Calculations with PBEsol in GPAW serve to find the pressure that brings the lattice parameter a of HfTi3O8 (C222) to 5.3795 Å, to within 0.0030 Å. Calculations are available only at 0, 4, 8, 12 and 16 GPa, so the answer must be chosen from these settings.

Starting at 0 GPa gives 5.4123 Å.

Because pressure usually shortens the lattice parameters, a value that is too high calls for a move to 8 GPa. That setting gives 5.3792 Å.

This meets the target of 5.3795 Å within the tolerance, and no further runs are needed.